Goal: among 11 crystals that contain tantalum, find one whose formation energy is -0.891 eV/atom within 0.070 eV/atom. Calculations use PBE in VASP, one crystal at a time. We already have the mean atomic mass for each crystal, listed below.

```
candidate  structure  mean atomic mass (u)
ZrTaGe2         Pmmm                 104.4
TaNbAsP       Pmn2_1                  94.9
TaGaGeC         P3m1                  83.8
TaRuO4        P2_1/c                  57.7
Ta8Si7C        Fm-3m                 103.5
Ta3NbV2N6         P3                  68.5
TaCrSe4         Cmmm                  91.5
TaV2BiO10         Pm                  46.6
Ta2NbMoS8       Pmmm                  67.3
TaNbMoP3          R3                  77.1
Ta3VWC5          R3m                  83.8
```

Among crystals that contain tantalum, mean atomic mass and formation energy mostly rise together: a higher mean atomic mass tends to mean a higher formation energy. This guides our choice. The first candidate is TaGaGeC. Its formation energy comes out as 0.245 eV/atom. Above target. TaRuO4 has a lower mean atomic mass, 57.7 u, and gives -1.798 eV/atom. The linear estimate is a mean atomic mass of about 69.3 u. The closest remaining candidate is Ta3NbV2N6, at 68.5 u, which gives -1.112 eV/atom. The value is below the target. We move to a higher mean atomic mass and try TaNbMoP3 (77.1 u), which gives -0.873 eV/atom. That is the crystal we were after. The search ends.